Calculations with HSE06@PBE in GPAW 26.7.0 were run on one candidate at a time to find which of 12 films that contain iodine had an electron affinity of 4.720 eV, within 0.100 eV. Structural relaxation had been done earlier with PBE, and those structures were used as input. Values of band gap for each candidate, taken from earlier calculations, were as follows.

```json
[
  {"candidate": "Zn2As3I(001)", "crystal structure": "C2/c", "film": "3.9 Å", "band gap (eV)": 1.81},
  {"candidate": "CsRbI2(11-20)", "crystal structure": "R-3m", "film": "13.5 Å", "band gap (eV)": 4.26},
  {"candidate": "CsI(110)", "crystal structure": "CsCl type", "film": "6.6 Å", "band gap (eV)": 4.29},
  {"candidate": "CsTlI2(10-10)", "crystal structure": "P-3m1", "film": "13.5 Å", "band gap (eV)": 3.61},
  {"candidate": "BiSb2I2Br(100)", "crystal structure": "P2_1", "film": "8.7 Å", "band gap (eV)": 1.82},
  {"candidate": "Li5I3Cl2(110)", "crystal structure": "–", "film": "11 Å, Cl at the surface", "band gap (eV)": 3.77},
  {"candidate": "Na5I2Cl3(100)", "crystal structure": "C2/m", "film": "6.1 Å", "band gap (eV)": 4.04},
  {"candidate": "SrI2(100)", "crystal structure": "Pnma", "film": "12.6 Å", "band gap (eV)": 4.79},
  {"candidate": "BaI2(010)", "crystal structure": "Pnma", "film": "8.2 Å", "band gap (eV)": 4.67},
  {"candidate": "KNa2I3(001)", "crystal structure": "–", "film": "11 Å, Na at the surface", "band gap (eV)": 4.24},
  {"candidate": "Li5I3Br2(110)", "crystal structure": "–", "film": "11 Å, Br at the surface", "band gap (eV)": 4.11},
  {"candidate": "Cs2SnI4Br2(110)", "crystal structure": "Imm2", "film": "6.9 Å", "band gap (eV)": 1.69}
]
```

Earlier results for films that contain iodine showed that those with a larger band gap mostly had a smaller electron affinity. This guided the choice of candidates.

Starting with CsRbI2(11-20), the result was 1.577 eV. The result was below the target, so the next candidate had a smaller band gap. This was Cs2SnI4Br2(110) (1.69 eV), which gave 4.772 eV. The tolerance was met with this crystal, and the search ended.